**Finding the share of F replaced by H that gives MgF2 (rutile) a chosen Poisson's ratio**

Calculations with PBEsol in VASP 6.6.1 seek the share of F replaced by H at which the Poisson's ratio of MgF2 (rutile) equals 0.2518, within 0.0020. Calculations are available only at 0, 37.5, 62.5, 75 and 100 %.

The first run, at 62.5 %, gives 0.2577. The value is too high. With only one run, the direction is unclear. A run at 0 % gives 0.2820. A straight line through the last two runs reaches the target at about 78 %. The nearest available setting is 75 %. It gives 0.2507. This is within the tolerance, and the search ended.

All runs are given in the following table. They appear in the order in which they were made.

```
share replaced (%)  Poisson's ratio
62.5                         0.2577
0                            0.2820
75                           0.2507
```